The target is a minimum direct gap of 0.33 eV for BSb (single layer). A deviation of up to 0.01 eV is acceptable. We change the biaxial strain in its plane and calculate with PBEsol in FLEUR MaX-R8.1. Only the following settings can be chosen for a run: -1, 0, +1 and +2 %.

We begin at -1 %. The first run gives 0.27 eV. A result that is too low at the outermost setting leaves only one direction open. The subsequent run therefore used 0 %, for which the value was 0.30 eV. A straight line through the two latest points crosses the target at roughly +1.0 %. So we go to +1 %, the nearest setting. This gives 0.33 eV. This is within the tolerance. So the search stops here.

Every run we made so far appears in the table below. The runs are listed from first to last.

| strain (%) | minimum direct gap (eV) |
|---|---|
| -1 | 0.27 |
| 0 | 0.30 |
| 1 | 0.33 |